Question: which biaxial strain in the (100) plane brings the minimum direct gap of Al3BAs4 (Amm2) to 0.478 eV, within 0.020 eV? Method: GLLB-SC in GPAW. PBEsol was used for the preceding structure relaxation. No setting other than -1.5, 0, +1.5 and +3 % is open for a run.

The first calculation is done at 0 %. It gives 0.832 eV. The value is above the target. A second run at +1.5 % is needed to find the direction. It gives 0.670 eV. A linear estimate from the last two runs puts the target near +3.3 %. The run is made at +3 %, the closest available setting. The result is 0.476 eV. The result meets the target within the tolerance. No further runs are needed.